At which biaxial strain in the (001) plane does the volume per atom of SrNbO3 (cubic perovskite) come to 13.119 Å³, within 0.020 Å³? This is determined by calculations with PBE in VASP 6.6.1. The search is confined to -2.25, -1.5, -0.75 and 0 %, since runs are possible at these settings only.

Run 1 at 0 %: 13.402 Å³.
Status: the value is too high. It is known that stretching a crystal usually gives it more volume. Setting -0.75 % lies on the side this indicates, and its result is 13.266 Å³.
By a linear estimate the target lies at about -1.56 %. The nearest setting, -1.5 %, is run next and gives 13.130 Å³.
This agrees with the target within tolerance, which ends the search.